Target volume per atom within crystals of two elements: candidate search

Sought is the crystal among 11 crystals of two elements with a volume per atom of 16.7 Å³, within 0.8 Å³. The volume per atom is calculated one candidate at a time with PBE+D4 in CP2K.

Each candidate is listed below together with its known mean atomic mass.

```
candidate,mean atomic mass (u)
GaP (rock salt),50.35
InTe (P-6m2),121.21
K2Te (antifluorite),68.60
InSe (R3m),96.90
GaP (R-3m),50.35
CdAg2 (I4/mmm),109.38
MgSe (zinc blende),51.64
LiCl (rock salt),21.20
GaBi (wurtzite),139.35
In2Cd (I4/mmm),114.02
Al4Cu (I4/mmm),34.29
```

In choosing among the candidates, use is made of the observation that, for crystals of two elements, a higher mean atomic mass mostly goes with a larger volume per atom. Al4Cu is calculated first, giving 14.7 Å³. Too low. A higher mean atomic mass is chosen next, that of GaP (rock salt) (50.35 u), which yields 16.6 Å³. This matches 16.7 Å³ within the tolerance, so the search is concluded with this crystal.